### Crystals of space group P4/mmm with a target formation energy: a computational search

A crystal with a formation energy of -1.940 eV/atom within 0.060 eV/atom is sought among 10 crystals of space group P4/mmm. The calculations, performed one candidate at a time, employ PBEsol in Quantum ESPRESSO 7.5.

The table below lists the previously known mean atomic mass of each candidate.

```
candidate,mean atomic mass (u)
Ca2MnZnO6,29.65
TiVN2,31.71
Fe7Pd6Pt,87.47
CsGaRe2O6,67.10
Na2HfVO4,42.43
BaSrRh2O6,52.68
ZrTaC2,74.05
Ti2SnPb3O9,65.34
Tl2BrCl,131.03
LaSnPb2,168.00
```

As earlier results for crystals of space group P4/mmm show, candidates whose mean atomic mass is higher usually have a formation energy that is higher as well. The search is steered by this trend.

Calculation of the formation energy of LaSnPb2, the first candidate, gives -0.537 eV/atom.

The value lies above the target. The next candidate, ZrTaC2, has a lower mean atomic mass of 74.05 u and gives -0.818 eV/atom.

With the result too high, Ca2MnZnO6 is selected for its lower mean atomic mass (29.65 u). Its calculated value is -1.933 eV/atom.

Ca2MnZnO6 meets the target with -1.933 eV/atom, after three runs.